Among 13 crystals of four elements, a crystal with an elastic constant C13 of 36.1 GPa within 1.0 GPa is sought. The elastic constant C13 is calculated for one candidate at a time, with Stillinger-Weber in LAMMPS.

Listed below is the volume per atom of every candidate, as known from earlier calculations.

| candidate | volume per atom (Å³) |
|---|---|
| Cd2HgSe2S (P3m1) | 26.855 |
| Zn3Hg3Se2S4 (P3m1) | 23.392 |
| Zn6Te4SeS (P3) | 25.936 |
| Zn4TeSeS2 (R3m) | 22.915 |
| Cd4TeSe2S (P-42m) | 28.429 |
| Cd2Hg2TeS3 (P3m1) | 26.949 |
| Zn2HgTe2Se (I-4m2) | 27.994 |
| Cd7HgTe2S6 (P3m1) | 26.905 |
| Zn8TeSe3S4 (P3m1) | 22.207 |
| Cd4TeSeS2 (P-4m2) | 27.629 |
| CdHg7Te2S6 (P3m1) | 26.904 |
| Hg6Te3Se2S (P3m1) | 30.217 |
| Cd5HgTe4Se2 (P3m1) | 31.846 |

The choice is guided by earlier results for crystals of four elements, in which a larger volume per atom mostly came with a lower elastic constant C13. The search starts with Zn6Te4SeS, which gives 50.7 GPa. A larger volume per atom is sought because the last value is too high. The candidate Hg6Te3Se2S (30.217 Å³) is taken and gives 35.0 GPa. As the last value lies below the target, Cd4TeSe2S, with a smaller volume per atom of 28.429 Å³, follows. It yields 36.2 GPa. The target of 36.1 GPa is met, so this is the crystal that was looked for.